We determine the biaxial strain in the (001) plane at which the minimum direct gap of MgZn3O4 (Cm) reaches 1.113 eV to within 0.010 eV, using PBEsol calculations performed with Quantum ESPRESSO. All calculations were performed on structures previously relaxed at the PBE level. Runs could be performed exclusively at 0, +1.5, +3 and +4.5 %, and no intermediate settings were considered.

An initial calculation at +3 % yields 1.018 eV. Because the value is too low and one run alone does not reveal which way to proceed, a second calculation at +1.5 % is carried out. It returns 1.117 eV. The result agrees with the target of 1.113 eV within the tolerance, which concludes the search. From the interpolated results, exactly 1.113 eV corresponds to a setting of about +1.56 %.